For Ag (fcc), the product of resistivity and mean free path depends on the pressure. Runs with PBEsol in the unnamed code are used to find where it equals 8.31 ×10⁻¹⁶ Ω m², within 0.01 ×10⁻¹⁶ Ω m². The available runs are limited to 0, 1.5, 3 and 4.5 GPa.

The first run, at 0 GPa, gives 8.34 ×10⁻¹⁶ Ω m². The opening run sat at one end of the range of settings. Its value is too high. This leaves only the settings on one side. The search continues with 3 GPa, which yields 8.22 ×10⁻¹⁶ Ω m². Since the target falls between the values at 0 GPa and 3 GPa, we try 1.5 GPa. The result is 8.27 ×10⁻¹⁶ Ω m². No available setting meets the target of 8.31 ×10⁻¹⁶ Ω m². The two neighbouring settings 0 GPa and 1.5 GPa give results on either side of it. Both miss the tolerance. The nearest result is that of 0 GPa, which gives 8.34 ×10⁻¹⁶ Ω m². Linear interpolation places the target at about 0.6 GPa.